Among 13 crystals of space group I4/mmm, one is sought whose volume per atom is 11.04 Å³, within 0.60 Å³. Each candidate is calculated in turn, using PBEsol in VASP. The following table gives the mean atomic mass of every candidate. This property is known in advance.

```
candidate      mean atomic mass (u)
AgPd3                         106.8
CdCu2                          79.8
BaBe2Sb2                       79.8
Mg4ZnO5                        24.3
Cd3TeSe2                      103.8
K2ZnH4                         21.1
Fe2CoNi                        57.3
CrN                            33.0
Mg2Ag                          52.2
ErNi2B2C                       53.0
HfCr2CN2                       53.8
InNi3                          72.7
Ba4BiSb2AsO12                  63.4
```

Earlier results for crystals of space group I4/mmm show that those with a higher mean atomic mass mostly have a larger volume per atom. This guides the choice.

The search begins with AgPd3, which gives 15.01 Å³. The result is too high. The next candidate is CdCu2, with a lower mean atomic mass of 79.8 u. It gives 14.08 Å³. This lies above the target. A crystal with a lower mean atomic mass is tried next: Fe2CoNi, at 57.3 u. The result is 10.77 Å³. This crystal fits. Three runs were made in all.